**Searching crystals of two elements for a wanted Debye temperature**

The task is to find, among 8 crystals of two elements, a crystal with a Debye temperature of 328.67 K give or take 7.00 K. We work through the candidates one by one, using RPBE+D3 in GPAW.

Here are the values of mean nearest-neighbour distance for the candidates, known from earlier calculations.

\begin{tabular}{lrr}
\hline
candidate & structure & mean nearest-neighbour distance (Å) \\
\hline
GaAs & zinc blende & 2.49 \\
AlSb & zinc blende & 2.68 \\
InP & wurtzite & 2.57 \\
GaP & zinc blende & 2.39 \\
GaSb & zinc blende & 2.68 \\
CdTe & wurtzite & 2.84 \\
AlAs & zinc blende & 2.47 \\
GaN & zinc blende & 1.99 \\
\hline
\end{tabular}

When choosing among crystals of two elements, it helps that a larger mean nearest-neighbour distance has mostly gone with a lower Debye temperature in earlier results for such crystals. We let this guide the search. The search opens with GaP, whose calculated Debye temperature is 421.18 K. We are too high, which points to a crystal with a larger mean nearest-neighbour distance. With 2.57 Å, InP fits, and it gives 285.39 K. Drawing a straight line through the last two results, we expect the target near a mean nearest-neighbour distance of 2.51 Å. The closest remaining candidate is GaAs, at 2.49 Å, which gives 325.19 K. This is the crystal that meets the target, found after three runs.